Selecting among crystals that contain gallium by their shear moduli

Which of 12 crystals that contain gallium reaches a shear modulus of 24 GPa within 2 GPa? I address this with PET-OMAD-S calculations in UPET, one candidate after another.

I start from the volume per atom values of the candidates, known from earlier calculations and collected in the following table.

```
candidate	volume per atom (Å³)
La6MgGa (P4/mmm)	30.125
Al6Ga4InBSb12 (Cm)	28.174
Sc4AlGaN6 (C2)	10.419
Ga2In2SbP3 (Amm2)	24.712
Ga3InSb4 (P-4m2)	29.981
Ga3In2AuBi6 (P3m1)	33.669
GaPd (P2_13)	14.509
GaAlAs2 (P-4m2)	22.836
Ga4In3As7 (R3m)	25.112
YAl6GaN8 (Pm)	11.414
Y3Ga2InN6 (P3m1)	15.298
GaAs (rock salt)	18.680
```

In earlier results for crystals that contain gallium, candidates with a larger volume per atom mostly showed a lower shear modulus. I choose the next candidate accordingly.

For the first candidate, GaPd, the calculation gives 50 GPa. With the result above the target, I move to GaAs, whose volume per atom of 18.680 Å³ is larger. The calculation gives 24 GPa. This crystal is the one sought, as its value is close enough to 24 GPa to meet the tolerance.